**Matching a target substitution energy within point defects in crystals that contain molybdenum**

Question: which of 14 point defects in crystals that contain molybdenum reaches a substitution energy of 7.06 eV, within 0.30 eV? I compute candidates one by one using r2SCAN in VASP.

Known changes in volume per atom from earlier calculations, one per candidate:

| candidate | crystal structure | defect | change in volume (%) |
|---|---|---|---|
| Re3MoTe4S4 | R3m | Cl-doped, cell of 24 atoms | -0.089 |
| TiAl6Mo | P4/mmm | Ge-doped, cell of 32 atoms | -0.061 |
| WMo2 | CdI2 type | Ti-doped, cell of 27 atoms | -0.084 |
| MoC | P6_3/mmc | In-doped, cell of 32 atoms | 1.734 |
| WMoSi3Ge | P4mm | Re-doped, cell of 24 atoms | -0.357 |
| Na2MoO4 | spinel | F-doped, cell of 28 atoms | 0.389 |
| Ti2NbMoN4 | P-3m1 | W-doped, cell of 32 atoms | 0.066 |
| VMoN2 | P-6m2 | Ta-doped, cell of 36 atoms | 1.439 |
| Nb2MoCN2 | P-6m2 | Ru-doped, cell of 24 atoms | 0.506 |
| TiMoC2 | R-3m | Pb-doped, cell of 28 atoms | 3.599 |
| GaMo3 | Pm-3n | Al-doped, cell of 32 atoms | 0.036 |
| Mg3MoN4 | Pmn2_1 | Ag-doped, cell of 32 atoms | 1.329 |
| MoN | P6_3mc | Ag-doped, cell of 32 atoms | 1.616 |
| TaMoN | P4/nmm | O-doped, cell of 24 atoms | 0.301 |

Earlier results for point defects in crystals that contain molybdenum show that those with a larger change in volume per atom mostly have a higher substitution energy. I use this to guide the choice.

The first candidate is O-doped TaMoN, and its substitution energy comes out as -0.85 eV. Below the target, so the next candidate should have a larger change in volume per atom. Pb-doped TiMoC2, at 3.599 %, gives 6.87 eV. This is the crystal I was looking for, so the search ends here.